At which pressure does the minimum direct gap of MgAlInO4 (R3m) reach 4.46 eV, within 0.01 eV? Calculations with HSE06 in the unnamed code should answer this. The geometries used here had been relaxed with PBE first. Keep in mind that runs are restricted to 0, 1.5, 3 and 4.5 GPa.

The first run, at 0 GPa, gives 4.26 eV. Too low on the first run, at the edge of the range. Only one direction is left to search. With 1.5 GPa, the result is 4.33 eV. A straight line through the last two runs reaches the target at about 4.3 GPa. The nearest available setting is 4.5 GPa, which gives 4.46 eV. This meets the target, and we stop.